Which of 14 crystals that contain boron has a minimum direct gap of 0.8 eV, within 0.1 eV? The minimum direct gap is calculated with PBEsol in FLEUR, one candidate at a time. r2SCAN was used beforehand to relax the crystal structures. Known values of mean atomic mass for all candidates are as follows.

```
candidate        mean atomic mass (u)
AlBAsN (R3m)                     31.7
BP (R-3m)                        20.9
GaB2As3 (P3m1)                   52.7
B3As2P (Imm2)                    35.5
AlB2SbP2 (P3m1)                  38.7
B2SbAs (P-4m2)                   54.6
ScAlBN3 (P-3m1)                  20.8
BAs (R-3m)                       42.9
Al2BP3 (P3m1)                    26.3
Al2BP3 (I-4m2)                   26.3
B2PN (P3m1)                      16.7
In2BP3 (I-4m2)                   55.6
GaBAs2 (R3m)                     57.6
BAsO4 (I-4)                      25.0
```

For crystals that contain boron, earlier results indicate that the minimum direct gap is mostly smaller where the mean atomic mass is higher, which informs the choice of candidate. The first candidate is ScAlBN3, with a minimum direct gap of 1.2 eV. Too high. Next comes BAsO4, whose mean atomic mass is higher at 25.0 u, and it gives 5.1 eV. BAsO4 moved the result away from the target. Mean atomic mass is evidently not the only factor, and the search continues. Since the result is too high, GaBAs2 is chosen for its higher mean atomic mass (57.6 u). It gives 0.4 eV. Drawing a straight line through the last two results points to a mean atomic mass of about 54.8 u. B2SbAs, with 54.6 u, is nearest among those left and gives 0.8 eV. This matches the target of 0.8 eV within the tolerance, and after four runs the crystal sought has been found.